# ZrHfGe2O8 (P2): the biaxial strain in the (100) plane that gives the wanted in-plane stress

The aim is an in-plane stress of 2.18 GPa for ZrHfGe2O8 (P2), within 0.20 GPa. The biaxial strain in the (100) plane required is searched for with r2SCAN in VASP. No settings other than -1, -0.5, +0.5 and +1 % were considered in the runs.

The first calculation, at -0.5 %, results in -1.16 GPa. It is known that more stretching needs more tensile stress. As the current value is too low, +0.5 % is run next and gives 1.10 GPa. Linear estimation from the last two results gives about +0.98 %. At +1 %, the nearest setting available, 2.23 GPa is obtained. This result lies within the tolerance, so no further runs are made.